This entry seeks, among 12 crystals that contain indium, one with an estimated Vickers hardness of 4.93 GPa, within 0.07 GPa. The estimated Vickers hardness is calculated for one candidate at a time with PET-OMAD-S+D3(BJ) in UPET. From earlier calculations, the formation energy of every candidate is already known:

| candidate | structure | formation energy (eV/atom) |
|---|---|---|
| AlGaInP3 | P3m1 | -0.3294 |
| In6SbAs2P3 | P31m | -0.0943 |
| Al2In5As6N | Imm2 | -0.1119 |
| In5SbAs2P2 | I-4m2 | -0.0925 |
| In2SbAs | P-4m2 | -0.0414 |
| AlGaIn3As5 | Cm | -0.1925 |
| Al2In4B2Sb3As5 | P1 | 0.0894 |
| AlGaInAs3 | Cm | -0.2428 |
| AlIn4As5 | R3m | -0.1576 |
| Ga5In2P7 | R3m | -0.2854 |
| AlGaInSbAs2 | C2 | -0.1480 |
| Al4In3As4P3 | R3m | -0.2635 |

Earlier results for crystals that contain indium show that those with a higher formation energy mostly have a lower estimated Vickers hardness. This guides the choice among the candidates.

A first calculation, for Al2In4B2Sb3As5, yields 4.19 GPa. Since the result falls short of the target, In2SbAs follows, its formation energy being lower at -0.0414 eV/atom. The result is 3.38 GPa. The rule of thumb fails for In2SbAs, whose result moved away from the target. The search continues with this in mind, as formation energy is not all that matters. With the result too low, Ga5In2P7 is chosen for its lower formation energy of -0.2854 eV/atom. It returns 5.78 GPa. A straight line through the last two results puts the target at a formation energy of about -0.1990 eV/atom. Of the remaining candidates, AlGaIn3As5 comes nearest (-0.1925 eV/atom) and gives 4.20 GPa. Joining the two latest results by a straight line points to a formation energy of roughly -0.2354 eV/atom. AlGaInAs3, with -0.2428 eV/atom, is nearest among those left and yields 4.64 GPa. On a straight line through the previous two results, the target falls at a formation energy of about -0.2760 eV/atom. Next is Al4In3As4P3 (-0.2635 eV/atom), giving 4.90 GPa. That value meets the target of 4.93 GPa, so this crystal is the one looked for.